# Selecting from crystals that contain arsenic by Young's modulus

Which of the 10 crystals that contain arsenic reaches a Young's modulus of 76 GPa, within 2 GPa? To answer this, r2SCAN calculations in GPAW are run for one candidate at a time.

For each candidate, the volume per atom is already known from earlier calculations:

| candidate | structure | volume per atom (Å³) |
|---|---|---|
| AlInAsP | P3m1 | 24.31 |
| Ga3InSb3As | P3m1 | 28.74 |
| Al3GaSb2As2 | Pm | 25.94 |
| Ga3As2P | P3m1 | 22.09 |
| AlIn2As3 | I-4m2 | 26.39 |
| AlGa2InAsP3 | Pm | 22.37 |
| PtAs2 | Pa-3 | 18.07 |
| GaInAs2 | P3m1 | 25.63 |
| Al4As3P | P-43m | 22.33 |
| In2AgAsSe2 | I-4m2 | 28.19 |

The choice draws on earlier results for crystals that contain arsenic: those with a larger volume per atom mostly show a lower Young's modulus.

1. First in line is Al4As3P, whose Young's modulus is 117 GPa.
2. With the result too high, AlInAsP is chosen for its larger volume per atom of 24.31 Å³. It yields 96 GPa.
3. The last two results, joined by a straight line, point to a volume per atom near 26.20 Å³. Next is AlIn2As3, whose volume per atom of 26.39 Å³ is closest, and it gives 86 GPa.
4. A straight line through the last two results puts the target at a volume per atom of about 28.47 Å³. Of those left, Ga3InSb3As comes nearest (28.74 Å³), and it gives 77 GPa.

Here the search stops, since this crystal meets the target within the tolerance.